**Finding the share of Sn replaced by Cu at which SnO (single layer) reaches a target mean nearest-neighbour distance**

At which share of Sn replaced by Cu does the mean nearest-neighbour distance of SnO (single layer) reach 1.9942 Å, within 0.0080 Å? Runs with PBEsol in GPAW answer this. The choice is limited to 0, 25, 50, 75 and 100 %, since calculations are possible at these settings and at no others.

A first run at 75 % yields 1.9707 Å. The value is too low. One run gives no direction, so the next run is at 50 %, giving 2.0103 Å. The search ends without a match. The target of 1.9942 Å lies between the results for 50 % and 75 %, which are adjacent settings, yet both miss the tolerance. Of the two, 50 % comes closest with 2.0103 Å. Linear interpolation puts the target near 60 %.